**Finding the strain along [11-20] under uniaxial stress that gives Ti (hcp) a target transverse strain**

Calculations with HSE06 in the unnamed plane-wave code are used to find the strain along [11-20] under uniaxial stress at which Ti (hcp) has a transverse strain of 0.313 %, within 0.030 %. The set of permitted settings is limited to -1, -0.5, +0.5 and +1 %.

Starting at +0.5 %, the run returns -0.157 %. It is known that a crystal that is stretched in one direction usually shrinks across it. As the value so far is too low, -1 % is the appropriate next setting. It yields 0.299 %. The result matches the target 0.313 % within the tolerance, so no further runs are needed.